The search covers 16 films that contain antimony. The goal is a net spin moment per atom of 0.388 μB within 0.060 μB, calculated for each candidate in turn with PBEsol in the unnamed code.

We start from known values. The next table gives the mean nearest-neighbour distance of each candidate from earlier work.

```
candidate,crystal structure,film,mean nearest-neighbour distance (Å)
Ti2Cr2Sb3As(10-10),–,"14 Å, As at the surface",2.6436
Ti2Cr2Sb3P(10-10),–,"14 Å, P at the surface",2.6149
MnPtSb2(11-20),–,"8 Å, Pt at the surface",2.6472
DyNiSb(110),half-Heusler,4.4 Å,2.5246
TiCrSb2(10-10),P-3m1,14.0 Å,2.7043
Fe2Sb3P(010),–,"13 Å, P at the surface",2.3838
MnCoSb4(110),P2/m,8.6 Å,2.4728
FeSbTe(001),P2_1/c,5.9 Å,2.5376
Mn2NiAuSb2(11-20),R3m,6.4 Å,2.5101
MnSb(11-20),NiAs type,8.0 Å,2.6507
Ti2Cr2BiSb3(10-10),–,"14 Å, Bi at the surface",2.7154
TiMnSb2(11-20),–,"8 Å, Ti at the surface",2.6815
MnNiSb2(11-20),–,"8 Å, Ni at the surface",2.5332
Fe2Sb3As(010),–,"13 Å, As at the surface",2.4315
Fe2SbAs3(100),–,"10 Å, Sb at the surface",2.3431
MnRhSb(110),half-Heusler,6.4 Å,2.5561
```

We pick candidates with a simple rule that holds for films that contain antimony: a larger mean nearest-neighbour distance usually comes with a larger net spin moment per atom.

The first candidate is Fe2Sb3As(010), and its net spin moment per atom comes out as 0.190 μB.

To raise the value, you take MnCoSb4(110), with a larger mean nearest-neighbour distance (2.4728 Å), and obtain 0.413 μB.

The value is close enough to 0.388 μB, so this crystal is the answer.